# A search for a target density of B3PN2 (I-4m2) by adjusting the biaxial strain in the (100) plane

The aim is to find the biaxial strain in the (100) plane at which the density of B3PN2 (I-4m2) reaches 3.139 g/cm³, within 0.010 g/cm³. Calculations with GFN1-xTB in tblite are used to answer this. At settings other than -2, -1, 0, +1 and +2 %, no runs could be done.

The search begins at -1 %, and the result there is 3.299 g/cm³.

Up to this point the value was too high. It is known that stretching a crystal usually lowers its density, so the search moved to +1 % and obtained 3.191 g/cm³.

A linear estimate based on the last two runs points to about +2.0 %. We therefore run at +2 %, the closest available setting, and obtain 3.138 g/cm³.

The difference from the target is within the tolerance, and the search was complete after three runs.